Target: a c-axis Drude plasma energy of 4.111 eV ± 0.100 eV, among 16 crystals that contain titanium. Each c-axis Drude plasma energy is calculated individually with PBEsol in VASP. Previous calculations provide the Fermi velocity of every candidate, as listed below.

```
candidate  structure  mean Fermi velocity (×10⁵ m/s)
TiNbC           P3m1                            2.63
TiAlC2          R-3m                            4.67
TiC        rock salt                            5.61
TiNbSi          P3m1                            3.78
TiCuAg          P3m1                            3.37
TiNbN           P3m1                            2.87
TiRu3         I4/mmm                            3.45
TiMo3         P4/mmm                            5.92
HfTiSiC          R3m                            4.84
TiAlAgRu       I-4m2                            3.40
Ti2NiW        P4/mmm                            3.32
Ti2AlCu         P4mm                            2.54
TiWGe           I4mm                            3.44
TiSi2         I4/mmm                            4.34
Ti2AlN          R-3m                            3.27
TiNbGe          P3m1                            2.96
```

In earlier results for crystals that contain titanium, the c-axis Drude plasma energy is mostly higher where the Fermi velocity is higher. The search relies on this within these crystals.

1. First, TiAlC2 is calculated, giving a c-axis Drude plasma energy of 4.482 eV.
2. Too high. The next candidate, TiSi2, has a lower Fermi velocity of 4.34 ×10⁵ m/s and gives 5.457 eV.
3. The result for TiSi2 moved away from the target, against the rule of thumb, so the Fermi velocity is not all that counts. Since the value is too high, we choose Ti2NiW, whose Fermi velocity is lower at 3.32 ×10⁵ m/s. The result is 4.035 eV.

This crystal matches the target of 4.111 eV, and the search ends after three runs.